Which biaxial strain in the (0001) plane gives AlN (wurtzite) the wanted minimum direct gap

At which biaxial strain in the (0001) plane does the minimum direct gap of AlN (wurtzite) reach 6.63 eV, within 0.03 eV? This is answered with GLLB-SC calculations in GPAW. Structures used here come from an earlier relaxation with PBEsol. Calculations can be carried out only at the following settings: -0.75, 0, +0.75 and +1.5 %.

Starting at 0 %, the result is 6.44 eV.

A second run at +0.75 % is needed, as the value is too low and one point does not show the direction. It gives 6.23 eV.

Next, a linear estimate through the last two runs gives about -0.68 %, so the run is made at -0.75 %, the nearest available. It gives 6.64 eV.

This is within the tolerance of the target, and the search ends.